### A target band gap among crystals of space group Cm that contain sulfur

This workflow searches 9 crystals of space group Cm that contain sulfur for one whose band gap equals 1.4 eV to within 0.1 eV, calculating candidates one after another with HSE06 in VASP 6.6.1. These calculations start from structures relaxed in a preceding step with PBE.

Already known for every candidate, the mean atomic mass is given in the following table.

| candidate | mean atomic mass (u) |
|---|---|
| Ge6Sn3Te3Se4S2 | 86 |
| MgMnS2 | 36 |
| La4TeS3O4 | 70 |
| AlGaIn6Te7S | 107 |
| AlGa3S6 | 43 |
| Zr4SN4O | 47 |
| Zn2Cd6Se5S3 | 81 |
| Na2Bi2TeS3 | 86 |
| Na2BiSbTeS3 | 75 |

Since, among crystals of space group Cm that contain sulfur, the band gap has mostly been smaller where the mean atomic mass is higher, the workflow takes this into account when choosing the next candidate.

Beginning with Zr4SN4O, the workflow obtains a band gap of 3.1 eV. Since the result lies above the target, a crystal with a higher mean atomic mass is taken next: Ge6Sn3Te3Se4S2, at 86 u, which gives 0.7 eV. From the last two points, a linear estimate suggests a mean atomic mass of roughly 75 u. The candidate nearest to this is Na2BiSbTeS3, with 75 u, and its result is 1.4 eV. The result matches the target of 1.4 eV within the tolerance, so the search stops with this crystal.